**Finding a wanted change in volume per atom among gold-doped crystals**

This section searches 17 gold-doped crystals for a crystal with a change in volume per atom of 0.5 %, allowing a deviation of 0.1 %. Calculations with PET-OMat-S in UPET 0.3.1 are carried out for one candidate after another. Values of the distance to the site's neighbours for the candidates are known from earlier calculations and are collected below.

| candidate | crystal structure | defect | mean distance to neighbours (Å) |
|---|---|---|---|
| ThPd | Pnma | Au-doped, cell of 32 atoms | 3.0981 |
| Ta2Si | I4/mcm | Au-doped, cell of 24 atoms | 2.6956 |
| Co3IrSi4 | R3 | Au-doped, cell of 32 atoms | 2.6555 |
| Cu2ZnSnS4 | I-42m | Au-doped, cell of 40 atoms | 2.5896 |
| Zr2Ni | I4/mcm | Au-doped, cell of 24 atoms | 2.8287 |
| Sb | R-3m | Au-doped, cell of 32 atoms | 3.0074 |
| NiPd2RuGe2 | P-4m2 | Au-doped, cell of 24 atoms | 2.9493 |
| ZrPd7As2 | I4/mmm | Au-doped, cell of 30 atoms | 2.8736 |
| CaNi4O8 | R-3m | Au-doped, cell of 26 atoms | 2.0064 |
| NiCu | P4/mmm | Au-doped, cell of 32 atoms | 2.5830 |
| PbF2 | Pnma | Au-doped, cell of 24 atoms | 2.5552 |
| MgAlAg2 | Heusler | Au-doped, cell of 32 atoms | 2.7936 |
| CoNi2RuSi8 | P4/mmm | Au-doped, cell of 24 atoms | 2.5468 |
| ZnCuS2 | P3m1 | Au-doped, +2% biaxial strain in the (0001) plane, cell of 36 atoms | 2.4390 |
| CoNi2Si6 | P-3m1 | Au-doped, cell of 36 atoms | 2.5090 |
| PdPt3Si2 | C222 | Au-doped, cell of 24 atoms | 2.7514 |
| SrCu2O3 | Cmmm | Au-doped, cell of 36 atoms | 2.0604 |

Earlier results for gold-doped crystals show that those with a larger distance to the site's neighbours mostly have a smaller change in volume per atom. This guides the choice of candidates.

The first candidate is Au-doped CoNi2RuSi8, whose change in volume per atom comes out as 3.3 %.

The value exceeds the target. The next choice is Au-doped ThPd, which has a larger distance to the site's neighbours of 3.0981 Å, and the calculation gives 0.5 %.

This crystal meets the target of 0.5 % within the tolerance, and the search ends after two runs.